### The shortest interatomic distance of SrO (rock salt) as a function of isotropic strain

The question taken up next concerns SrO (rock salt): which isotropic strain gives it a shortest interatomic distance of 2.71 Å, to within 0.01 Å? It is settled by calculations with PBE in the unnamed code. Calculations are available at -4.77, 0, +1.33, +1.63, +2.6 and +4.38 % and at no other settings.

The search opens with a run at 0 %, which gives 2.60 Å.

So far the result is too low. It is known that stretching the lattice lengthens the bonds, and this points the search toward +1.63 %. The value there is 2.64 Å.

A straight line through the last two runs reaches the target at about +4.48 %. The nearest available setting is +4.38 %, which gives 2.71 Å.

With this result inside the tolerance, the search stops here, having taken three runs.

For reference, the table below lists every run in the sequence in which it was made.

| strain (%) | shortest distance (Å) |
|---|---|
| 0 | 2.60 |
| 1.63 | 2.64 |
| 4.38 | 2.71 |